This search seeks the strain along [11-20] under uniaxial stress for which YScIn2N4 (R-3m) has a volume per atom of 12.846 Å³, with a tolerance of 0.010 Å³. Each run is a MACE-MPA-0 calculation performed in MACE. Within this study, a crystal can be evaluated at -4.5, -3, -1.5 and 0 % only.

A first calculation is made at 0 % and returns 13.060 Å³. So far the value is too high. It is known that stretching a crystal usually gives it more volume. The search therefore moves to -3 %, and the result is 12.906 Å³. A linear estimate from the two latest runs gives approximately -4.2 %. The nearest available setting is -4.5 %, where the result is 12.841 Å³. The run at -4.5 % gives 12.841 Å³, which lies within the tolerance. The search thus ends after three runs.